We ask at which strain along [100] under uniaxial stress the uniaxial stress of GaRu2Bi (P2_1) reaches -1.08 GPa, within 0.20 GPa, and answer this with calculations using r2SCAN in VASP. Only the settings -1.5, -0.75, +0.75 and +1.5 % enter the calculations, so the answer must come from among them.

At +1.5 %, the first calculation yields 1.54 GPa.

The value so far is too high. Since more stretching needs more tensile stress, the search moves to -0.75 %, which gives -0.96 GPa.

The search ends at -0.75 %, where -0.96 GPa meets the target after two runs.